### Search among crystals of space group P4/mmm that contain platinum for a given Debye temperature

Among 10 crystals of space group P4/mmm that contain platinum, a crystal with a Debye temperature of 333 K ± 6 K is sought. Candidates are calculated one by one with MACE-MPA-0 in MACE 0.3.16.

For each candidate, the volume per atom from earlier calculations is as follows.

| candidate | volume per atom (Å³) |
|---|---|
| PdPt | 15.438 |
| CoPtW6 | 15.137 |
| FeCoNiPt | 12.660 |
| FePdPt2 | 14.899 |
| Mg2TaPt3 | 16.037 |
| FeAuPt2 | 15.462 |
| YPtSn2 | 22.284 |
| Al4CoPtRh2 | 13.336 |
| Fe6NiPt | 12.460 |
| ZnPt5Si | 15.409 |

For crystals of space group P4/mmm that contain platinum, earlier results indicate that the Debye temperature is mostly lower when the volume per atom is larger. This is used to select candidates.

1. The first candidate is FeAuPt2. Its Debye temperature comes out as 270 K.
2. The result is too low. FeCoNiPt, with a smaller volume per atom of 12.660 Å³, follows and gives 415 K.
3. A straight line through the previous two results gives a volume per atom of about 14.245 Å³ for the target. Next is FePdPt2 (14.899 Å³), the nearest remaining, with 332 K.

This is within the tolerance of the target, so this crystal is the one sought.